Which pressure brings the minimum optical phonon frequency of BaZrO3 (cubic perovskite) to 107.96 cm⁻¹, within 1.00 cm⁻¹? PBE calculations in VASP 6.6.1 give the answer. The only available settings are 0, 3, 6 and 12 GPa.

First run at 0 GPa: 99.13 cm⁻¹. The opening run took the outermost setting and fell short of the target. This leaves a single direction open. Moving to 3 GPa gives 107.58 cm⁻¹. With 107.58 cm⁻¹ at 3 GPa, the target is reached after two runs.